### Selecting a crystal by effective hole mass from among crystals of three elements

This workflow searches 15 crystals of three elements for an effective hole mass of 2.8 mₑ, accepting results within 0.1 mₑ. Each candidate is calculated in turn with LAK in VASP 6.6.1.

Values of band gap from earlier calculations are available for all candidates:

```
candidate         structure  band gap (eV)
Sr2TiO4              I4/mmm          2.569
GaAlAs2                P3m1          1.606
YAlN2                   R3m          2.477
GaAlP2                P-4m2          2.297
BaMgTe4              P2_1/c          1.531
NbPO5                P4/nmm          3.739
Ga3InP4               P-43m          1.873
KPbCl3     cubic perovskite          2.861
CsZnP                 P-6m2          1.111
MgSnO2               P2_1/m          2.461
V2WO8                  Cmm2          1.366
MgZn3S4                Pmm2          3.276
ScAl3N4                  Cm          4.240
AlGa3Sb4                 Cm          0.370
Al2SbAs                 R3m          1.012
```

Among crystals of three elements, a larger band gap has mostly gone with a larger effective hole mass in earlier results. The search uses this to decide which candidate to try. The first candidate is AlGa3Sb4, with a calculated effective hole mass of 0.1 mₑ. As the value falls short of the target, a crystal with a larger band gap is chosen next. This is MgZn3S4, at 3.276 eV, and the result is 0.5 mₑ. Since the value is too low, ScAl3N4 is tried next because of its larger band gap of 4.240 eV. Its result is 2.8 mₑ. This is the crystal the search was looking for, so it ends here.